W3MoO12 (P4): the biaxial strain in the (001) plane at which a target volume per atom is reached

This page records a search for the biaxial strain in the (001) plane that gives W3MoO12 (P4) a volume per atom of 14.04 Å³, within 0.03 Å³. All runs were made with PBE in the unnamed code. Only the settings -1.5, -0.75, 0, +0.75 and +1.5 % can be used for the runs.

At 0 %, a value of 14.21 Å³ is found in the first run.

Because stretching a crystal usually gives it more volume, a value that is too high indicates on which side the next setting should lie. The setting -0.75 % was taken and yielded 14.05 Å³. With this, the target of 14.04 Å³ is met within the tolerance, and the search is ended.